The aim is to find, among 11 crystals of space group P4/mmm, a crystal whose bulk modulus is 200.17 GPa to within 9.00 GPa. The bulk modulus was computed with r2SCAN in the unnamed code, one candidate at a time. The following table lists the volume per atom of each candidate, taken from earlier calculations.

```
candidate	volume per atom (Å³)
BaSrPCl	31.713
SrSn2PbO6	13.461
Al2CuRu	13.120
BaSrAsCl	33.019
Sn2SeS	25.962
Ta2IrW	16.463
Pb2SeS	28.156
AgAu	17.332
Ru2SiGe	13.002
Ge2SeS	20.980
Sc2InN3	11.825
```

The choice is guided by earlier results for crystals of space group P4/mmm: those with a larger volume per atom mostly have a lower bulk modulus.

We started with Ge2SeS, which gives 64.80 GPa. The value lies below the target. A crystal with a smaller volume per atom is therefore next: Sc2InN3, whose volume per atom is 11.825 Å³. It gives 202.65 GPa. That matches the target of 200.17 GPa, so this is the crystal sought, found after two runs.